This search looks for the biaxial strain in the (10-10) plane that gives Ta2NbN3 (P-6) a strain normal to the plane of 0.3 %, with a tolerance of 0.1 %. All runs use PBEsol in VASP 6.6.1. The available settings are limited to -1, -0.5, +0.5 and +1 %.

At +0.5 %, the first result is -0.4 %. It is known that a crystal that is stretched in a plane usually gets thinner across it. The value so far being too low, -0.5 % was chosen next and gave 0.4 %.

This meets the target of 0.3 % within the tolerance, and the search stops after two runs. By interpolation, the value of exactly 0.3 % corresponds to about -0.375 %.